For CuSiSb2 (P4/mmm), we seek the pressure that yields a lattice parameter a of 3.222 Å to within 0.003 Å, by means of PBEsol calculations in Quantum ESPRESSO. The search is restricted to the discrete settings 0, 2, 4 and 6 GPa.

An initial run at 2 GPa yields 3.244 Å. The present value is too high. Because pressure usually shortens the lattice parameters, the appropriate next setting is 6 GPa, and this yields 3.203 Å. A straight line through the last two runs reaches the target at approximately 4.1 GPa. The nearest available setting, 4 GPa, gives 3.222 Å. This value meets the target within the tolerance, and no further calculations are required.